### Finding the biaxial strain in the (001) plane that gives MnAl2O4 (spinel) the wanted mean nearest-neighbour distance

The aim here is to find the biaxial strain in the (001) plane at which MnAl2O4 (spinel) has a mean nearest-neighbour distance of 1.926 Å, within 0.001 Å. The calculations use r2SCAN in VASP. The available runs cover -2.4, -1.6, -0.8 and 0 %, and nothing in between or beyond.

A first calculation at -2.4 % comes out at 1.911 Å.

So far the result is too low. We know that stretching a crystal usually moves its atoms apart, so the search moves to -0.8 %. That run gives 1.926 Å. That is within the tolerance, so the search stops here.